Which of 9 crystals of two elements has a minimum direct gap of 5.108 eV, within 0.200 eV? The minimum direct gap is calculated for one candidate at a time with HSE06 in the unnamed code. The calculations start from structures that had already been relaxed with PBE.

Below, each candidate is listed with its mean atomic mass, which is known beforehand.

```
candidate,structure,mean atomic mass (u)
Zn3P2,P4_2/nmc,51.6
Si7Ge5,P3m1,46.6
Al2Ru,Fddd,51.7
InN,wurtzite,64.4
SiC11,Cm,13.4
CaO2,I4/mmm,24.0
ZnS,zinc blende,48.7
SrO2,I4/mmm,39.9
BaO2,I4/mmm,56.4
```

For crystals of two elements, earlier results suggest that the minimum direct gap is mostly smaller where the mean atomic mass is higher. The choice of candidates follows this trend. Starting with Zn3P2, the minimum direct gap comes out at 1.165 eV. Too low, so CaO2 is tried next, with a lower mean atomic mass of 24.0 u. Its result is 5.082 eV. This is the crystal the search was looking for, found after two runs.